Which share of Ge replaced by C gives Ge (P6_3/mmc) a lattice parameter a of 2.6770 Å, to a tolerance of 0.0700 Å? Runs with LDA in VASP settle the question. Runs can be performed only at 0, 25, 62.5, 87.5 and 100 %.

The initial run is made at 0 % and gives 3.9841 Å. At the extreme setting used first, the value was too high. This leaves only the settings on one side to be tried. The run at 62.5 % gives 3.0641 Å. A linear estimate from the last two results places the target near 89 %. The closest setting that can be used is 87.5 %, which yields 2.6872 Å. That result lies within the tolerance, and the search is complete.